Using CP2K with PBE, we calculate the Fermi velocity of 8 crystals of space group P2/m that contain molybdenum, one at a time, looking for a value of 5.0 ×10⁵ m/s within 0.2 ×10⁵ m/s. We already know the mean atomic mass of all the candidates. The values are listed below.

| candidate | mean atomic mass (u) |
|---|---|
| ZrW2Mo | 139 |
| ScVMo2 | 72 |
| Ti2FeMo | 62 |
| Ti2CoMo | 63 |
| Ti2MnMo | 62 |
| LuVMo2 | 104 |
| WMo3 | 118 |
| W3Mo | 162 |

In earlier results for crystals of space group P2/m that contain molybdenum, crystals with a higher mean atomic mass have usually had a higher Fermi velocity. The search makes use of this trend. First, LuVMo2 is calculated, giving a Fermi velocity of 3.3 ×10⁵ m/s. This is too low, so the next candidate should have a higher mean atomic mass: ZrW2Mo, with 139 u. It gives 5.1 ×10⁵ m/s. As this falls within the tolerance, the search ends with this crystal, after two runs in total.